Tuning the change in volume per atom of Cu (fcc) by pressure

The question is at what pressure the change in volume per atom of Cu (fcc) reaches -1.4 %, to within 0.2 %. It is answered by calculations with PBE+D3(BJ) in GPAW. Worth bearing in mind that runs are limited to 2.5, 5, 7.5 and 10 GPa.

The first run, at 10 GPa, gives -5.1 %.

Value too low on the first run, at the limit of the range. With only one side left to try, 7.5 GPa is the obvious next step. It returns -4.0 %.

By a linear estimate the target sits at about 1.6 GPa, so the next run is at the nearest available setting, 2.5 GPa. Result: -1.4 %.

That is near enough to -1.4 %. Search finished after three runs.